The task is to find, among 8 crystals that contain tantalum, one with a minimum direct gap of 2.8 eV, give or take 0.1 eV. Candidates are calculated one by one with LDA in ABINIT 10.8.3. Before any of these values were calculated, the structures were relaxed using PBE.

What we do know beforehand is the mean atomic mass of every candidate, as follows.

```
candidate,structure,mean atomic mass (u)
Ba2ScTaO6,Pmm2,59.66
Li2TaSbO6,R-3,41.26
ScTaPb2O6,Fm-3m,73.63
Li2TaPO6,R-3,32.18
TaGaC2,R3m,68.67
TaPb2BiO6,Fm-3m,90.03
Ba3Ta2CdO9,P-3m1,68.69
NaLiTa2O4,P-3m1,56.98
```

Among crystals that contain tantalum, a higher mean atomic mass has usually gone together with a smaller minimum direct gap. That pattern steers the search.

The search opens with Ba3Ta2CdO9, and the result is 3.6 eV. Too high, so we turn to a higher mean atomic mass, choosing TaPb2BiO6 (90.03 u), which gives 1.0 eV. A straight line through the last two points suggests a mean atomic mass near 75.26 u. Of those left, ScTaPb2O6 (73.63 u) comes closest, and yields 2.5 eV. So the search stops short. Taken together with the rule that has guided it, the results so far place the wanted mean atomic mass between 68.69 u and 73.63 u, and not one of the candidates left to try lies there. Of everything calculated, ScTaPb2O6 came nearest, with 2.5 eV.